Among 13 crystals that contain gallium, we search for one whose band gap is 2.40 eV within 0.10 eV. The candidates are calculated one by one with PBEsol, using VASP 6.6.1. Before these calculations, the structures were relaxed with a different method, PBE.

We start from the known mean atomic mass of each candidate, listed here.

| candidate | structure | mean atomic mass (u) |
|---|---|---|
| Be2AlGa3O8 | Pm | 27 |
| ScAlGa6O12 | P1 | 34 |
| LiYGa4 | P-6m2 | 62 |
| Ga2TeSe | Fmmm | 87 |
| Li2AlGaGe2 | R3m | 43 |
| Ga4InSb5 | R3m | 100 |
| Sc3GaIn2N6 | C2/m | 43 |
| Ca4LiGaAs4 | Cm | 54 |
| Ga5Co2Ru3 | R-3m | 77 |
| AlGaInP3 | Cm | 51 |
| Ga3In2As5 | C2 | 81 |
| Ga7Sb3P4 | R3 | 70 |
| Be2Al3GaO8 | Pm | 21 |

In crystals that contain gallium, as earlier results show, the band gap mostly decreases as the mean atomic mass becomes higher. This served as our guide in the search.

1. The search begins with Be2AlGa3O8. Its band gap is 2.87 eV.
2. Too high, so we move to a higher mean atomic mass. The candidate ScAlGa6O12 has 34 u and gives 2.41 eV.

This crystal therefore meets the requirement, which completes the search after two runs.